### Finding the strain along [001] under uniaxial stress that gives Y2Sc2AlIn3N8 (P2) a chosen transverse strain

The aim is to find the strain along [001] under uniaxial stress at which the transverse strain of Y2Sc2AlIn3N8 (P2) reaches -0.178 %, within 0.040 %. Calculations with PBE in the unnamed plane-wave code answer this. The calculations are available only at the following settings: -1.5, -0.75, +0.75 and +1.5 %.

A first calculation is made at -1.5 %. It yields 0.372 %.

The last result was too high. The correction follows from the fact that a crystal that is stretched in one direction usually shrinks across it. The next run was made at -0.75 %. This gave 0.181 %.

Following a straight line through the two latest results, the target should lie near +0.66 %. The run is made at +0.75 % and yields -0.172 %.

With this result, the target of -0.178 % is met within the tolerance. The search is complete.

For reference, the following table gathers the runs in their original order.

\begin{tabular}{lr}
\hline
strain (\%) & transverse strain (\%) \\
\hline
-1.5 & 0.372 \\
-0.75 & 0.181 \\
0.75 & -0.172 \\
\hline
\end{tabular}